At which pressure does the band gap of YAgO2 (P6_3/mmc) reach 2.71 eV, within 0.01 eV? I answered this with PBEsol calculations in VASP 6.6.1. Runs are possible at 0, 4, 8, 12 and 16 GPa and at no other settings.

First run: 16 GPa, result 2.78 eV. The next run uses 12 GPa and gives 2.75 eV. I chose it because the first run, made at the extreme setting, gave a result that was too high, so only settings on one side were left. Drawing a straight line through the last two results puts the target near 6.7 GPa. So next is 8 GPa, giving 2.71 eV. This meets the target of 2.71 eV within the tolerance, and I stopped after three runs.